Our aim is an in-plane stress of −6.00 GPa for Ga2O3 (C2/m), within 0.50 GPa. The setting to vary is the biaxial strain in the (100) plane, and each run is a PET-OMat-S calculation in UPET 0.3.1. Runs can be done at -2.4, -1.2, +1.2 and +2.4 %, but not at any setting in between or beyond.

The search begins at +2.4 %, with a result of 4.91 GPa.

The value we have is too high, and we know that more stretching needs more tensile stress. That points us to −1.2 %. This run gives −2.78 GPa.

From a straight line through the two latest results, the target should be reached at about −2.7 %. Running at −2.4 %, the nearest option, gives −5.79 GPa.

This result is close enough, so no further runs are needed.